Identifying a crystal with a given maximum zone-centre phonon frequency without LO shift among crystals that contain molybdenum

Among 10 crystals that contain molybdenum, we look for a maximum zone-centre phonon frequency without LO shift of 178.4 cm⁻¹, allowing a tolerance of 20.0 cm⁻¹. The maximum zone-centre phonon frequency without LO shift is computed with SevenNet-0 in SevenNet, one candidate at a time.

The mean nearest-neighbour distance of each candidate is known from earlier calculations and is listed in the following table.

```json
[
  {"candidate": "Ti3Mo2", "structure": "R-3m", "mean nearest-neighbour distance (Å)": 2.71},
  {"candidate": "RuWMo2", "structure": "Heusler", "mean nearest-neighbour distance (Å)": 2.72},
  {"candidate": "TaCo5IrMo", "structure": "Amm2", "mean nearest-neighbour distance (Å)": 2.49},
  {"candidate": "Mo4BP2C", "structure": "P-3m1", "mean nearest-neighbour distance (Å)": 2.26},
  {"candidate": "Hf2MoN3", "structure": "P-3m1", "mean nearest-neighbour distance (Å)": 2.21},
  {"candidate": "Co2RhMo", "structure": "P3m1", "mean nearest-neighbour distance (Å)": 2.55},
  {"candidate": "AlFe2Mo", "structure": "Heusler", "mean nearest-neighbour distance (Å)": 2.53},
  {"candidate": "MoP", "structure": "WC type", "mean nearest-neighbour distance (Å)": 2.46},
  {"candidate": "NbMo2", "structure": "I4/mmm", "mean nearest-neighbour distance (Å)": 2.75},
  {"candidate": "TaW2MoC4", "structure": "Pmm2", "mean nearest-neighbour distance (Å)": 2.21}
]
```

The choice of the next candidate follows a tendency seen in earlier results for crystals that contain molybdenum, where a larger mean nearest-neighbour distance mostly goes with a lower maximum zone-centre phonon frequency without LO shift.

The first candidate is Mo4BP2C, with a maximum zone-centre phonon frequency without LO shift of 584.3 cm⁻¹. The value exceeds the target, so we turn to a larger mean nearest-neighbour distance and calculate Ti3Mo2 (2.71 Å), which yields 175.6 cm⁻¹. With this result, the crystal sought has been found, after two runs in total.